This entry searches 10 crystals that contain scandium for a bulk modulus of 62 GPa, within 6 GPa. Each candidate is calculated in turn with PBEsol in the unnamed code. Below is the volume per atom for every candidate. These values were calculated earlier.

| candidate | volume per atom (Å³) |
|---|---|
| ThSc (P4/mmm) | 27.15 |
| Y3Sc2InP6 (P3m1) | 20.45 |
| Sc4AlN5 (R-3m) | 10.58 |
| Sc2AlN3 (P4/mmm) | 10.34 |
| Sc2PtIr (P4/mmm) | 16.76 |
| ScInN2 (R-3m) | 11.84 |
| ScInCu (P6_3/mmc) | 18.15 |
| KMgScN2 (P-4m2) | 18.85 |
| Sc2AlN3 (P-3m1) | 10.20 |
| Y3Sc2InSb6 (P3m1) | 27.12 |

Earlier results for crystals that contain scandium show that a larger volume per atom mostly goes with a lower bulk modulus. This guides the choice of candidates. Starting with Sc2PtIr gives 166 GPa. The result is above the target. The next candidate should have a larger volume per atom. Y3Sc2InSb6, at 27.12 Å³, gives 65 GPa. This crystal is the one sought. The search ends.